Finding a target minimum direct gap among crystals that contain caesium

Among 8 crystals that contain caesium, one is sought whose minimum direct gap lies within 0.1 eV of 1.5 eV. Candidates are calculated one after the other, using LDA in Quantum ESPRESSO. The geometries used here come from an earlier relaxation with PBEsol. The mean atomic mass of each candidate is already known and listed below.

```
candidate	structure	mean atomic mass (u)
CsPbF3	cubic perovskite	79
Cs2TiAg2S4	P4_2/mcm	73
Cs2TeCl6	Fm-3m	67
Cs4PdPtC4	P-3m1	88
Cs2LiYCl6	Fm-3m	57
CsPbIBr2	P4/mmm	125
Cs2NaYCl6	Fm-3m	59
CsAg2PS4	I-42m	63
```

Within crystals that contain caesium, the minimum direct gap is mostly smaller where the mean atomic mass is higher. Earlier results show this trend. It guides which candidate comes next. First candidate: Cs2TiAg2S4, with a minimum direct gap of 1.8 eV. Above the target. The search turns to Cs4PdPtC4, whose mean atomic mass is 88 u, a higher value. Its result is 1.5 eV. That is close enough to 1.5 eV. This crystal is the one looked for.